A density of states near the Fermi level of 0.62 states/eV per atom, within 0.03 states/eV per atom, is the target of this search among 13 crystals that contain tantalum. For each candidate, the density of states near the Fermi level is obtained from a separate PBEsol calculation in VASP.

The volume per atom of each candidate, known from earlier calculations, is listed below.

| candidate | structure | volume per atom (Å³) |
|---|---|---|
| Ta3WN4 | Imm2 | 10.500 |
| TaAl2Rh | P4/mmm | 14.980 |
| Ta2GeC | R-3m | 14.201 |
| Ta2V2WC5 | R-3m | 9.982 |
| BaTaPO2 | P4/mmm | 16.892 |
| ScTaC2 | R-3m | 11.468 |
| Ta2Ru | I4/mmm | 16.210 |
| Ta2Cu | P4/mmm | 17.456 |
| TaCu2Rh | P4/mmm | 13.561 |
| Ta2W3C2N3 | P3m1 | 10.413 |
| Ta2WCN2 | Pm | 11.182 |
| Ta3Cu | Cu3Au type | 16.272 |
| HfTa2SiC4 | P3m1 | 13.420 |

Candidates are selected using a trend found in earlier results for crystals that contain tantalum: those with a larger volume per atom mostly have a higher density of states near the Fermi level. The first candidate is HfTa2SiC4, for which a density of states near the Fermi level of 0.20 states/eV per atom is obtained. A larger volume per atom is sought in the next candidate because the last result lies below the target. This leads to BaTaPO2, with 16.892 Å³, which gives 0.21 states/eV per atom. This result is below the target, so a crystal with a larger volume per atom is taken next: Ta2Cu, whose volume per atom is 17.456 Å³. It gives 0.60 states/eV per atom. This is within the tolerance around the target of 0.62 states/eV per atom, so this crystal is the one sought. The search is ended after three runs.